Finding the right thickness of a film with (001) faces for a chosen work function in VC (rock salt)

Calculations with PBE, run in Quantum ESPRESSO 7.5, are used to find the thickness of a film with (001) faces that brings the work function of VC (rock salt) to 3.918 eV, allowing 0.020 eV either way. Only certain settings are open to the calculations here, namely 4.2, 8.3, 12.5 and 16.6 Å.

We begin at 8.3 Å, which yields 4.175 eV. The result lies above the target. To learn which way to move, we need a second point, so the next run is at 16.6 Å. It comes out at 4.244 eV. That was the wrong direction, so the next run is on the other side, at 4.2 Å, and gives 3.926 eV. That lies within the tolerance, and no further runs are needed.